**Biaxial strain in the (11-20) plane and the density of states near the Fermi level of LaCrGe3 (P6_3/mmc): locating a target value**

Exercise: at which biaxial strain in the (11-20) plane does the density of states near the Fermi level of LaCrGe3 (P6_3/mmc) reach 0.366 states/eV per atom, within 0.006 states/eV per atom? We answer this with calculations using PBE in GPAW. Calculations are available only at -1.5, 0, +1.5 and +3 %.

The first setting is 0 %. The value there is 0.384 states/eV per atom. This is too high. One run does not show which way to go. So a second run is made at +3 %. It gives 0.484 states/eV per atom. The value moved away from the target. We therefore try -1.5 % instead. It gives 0.355 states/eV per atom. No setting meets the tolerance. The target 0.366 states/eV per atom falls between the results for -1.5 % and 0 %, which are neighbouring settings. The closer of the two is -1.5 %. It gives 0.355 states/eV per atom. A linear estimate puts the target at about -0.9 %.